Among 15 crystals of space group R3, I wanted to find one with a band gap of 2.075 eV, allowing 0.100 eV. Rather than calculating all of them, I computed the band gap with optB88-vdW in SIESTA for one candidate after another. The following table summarises the mean nearest-neighbour distance of each candidate, taken from calculations carried out earlier.

```
candidate	mean nearest-neighbour distance (Å)
Zn6Se5S	2.4448
TiZn2GeO6	1.9174
La3ScO6	2.2243
TiFeCl6	2.3810
Li2TaNbO6	1.9422
BaSrLaRuO6	2.1527
Cd6Se5S	2.6337
LuAlGa2S6	2.4103
TiGaCl6	2.4075
Zr6PC2N	2.3237
Li2NbBiO6	2.0496
Pd4Bi4TeSe3	2.7454
ScGaIn2O6	2.0506
Pd4Bi4Te3Se	2.7904
Ni2Bi2Se3S3	2.4695
```

To choose among the candidates, I rely on a trend seen in earlier results for crystals of space group R3: where the mean nearest-neighbour distance is larger, the band gap is mostly smaller.

The search starts with BaSrLaRuO6. Its band gap is 0.257 eV. As the value is too low, I went on to TiZn2GeO6, whose mean nearest-neighbour distance of 1.9174 Å is smaller. The calculation gives 2.522 eV. A straight line through the last two results puts the target at a mean nearest-neighbour distance of about 1.9638 Å. Of the remaining candidates, Li2TaNbO6 comes nearest, at 1.9422 Å, and it gives 3.377 eV. The result for Li2TaNbO6 moved away from the target, contrary to the rule of thumb, so the mean nearest-neighbour distance is evidently not all that matters. I continue the search nonetheless. As the value is too high, I went on to ScGaIn2O6, whose mean nearest-neighbour distance of 2.0506 Å is larger. The calculation gives 2.134 eV. That matches the target of 2.075 eV, and the search among the crystals is complete.